Aim: find the biaxial strain in the (111) plane at which AlP (zinc blende) has a birefringence of -0.05, within 0.01. Calculations with PBEsol in Quantum ESPRESSO. Only the following settings are open for runs: 0, +1, +2 and +3 %.

At 0 % the first run gives 0.00. The starting setting was the end of the available range, and its value was too high. The search can move in one direction only. Next: +1 %, giving -0.02.

Right direction, too short a step. Run at +3 %: -0.05. That meets the target -0.05 within tolerance. Search stopped after three runs.